**How to screen crystals that contain niobium for a target mean nearest-neighbour distance**

Using GFN1-xTB in tblite, we will calculate the mean nearest-neighbour distance of 14 crystals that contain niobium one by one until we find one at 2.2954 Å, allowing a deviation of 0.0200 Å. The following table shows the mean atomic mass of each candidate, known in advance.

```
candidate   structure  mean atomic mass (u)
ZrNbMo4S12         Cm                  52.9
NbWMo2S8        P-6m2                  60.4
TaNbW12          Cmmm                 177.1
Nb15Ga          Pm-3m                  91.5
Ti2NbMoS8        C2/m                  45.1
Nb2S5          I4/mmm                  49.4
NbW3S8       P6_3/mmc                  75.1
NbW3SeS7           Pm                  79.0
TaNbMo2S8        Imm2                  60.2
NbSi4C5          P3m1                  26.5
NbWMo2Se8        Imm2                  91.7
NbMo3Se4S4       P3m1                  68.7
Nb7V             P2/m                  87.7
NbAg7           Im-3m                 106.0
```

Among crystals that contain niobium, those with a higher mean atomic mass have mostly shown a larger mean nearest-neighbour distance in earlier results. That rule guides the choice here.

Starting with NbAg7, the calculation yields 2.8782 Å. That is too high, so next is a crystal with a lower mean atomic mass: NbSi4C5, at 26.5 u. It gives 1.9388 Å. Using a straight line through the two latest results, the estimate is a mean atomic mass of about 56.7 u. Of the candidates left, TaNbMo2S8 (60.2 u) is closest, and its result is 2.4422 Å. Next, we draw a straight line through the last two results. It meets the target near a mean atomic mass of 50.4 u, so we take Nb2S5, the closest remaining candidate at 49.4 u, and get 2.2905 Å. That value is close enough to the target of 2.2954 Å, and this crystal is the one the search was after. It took four runs.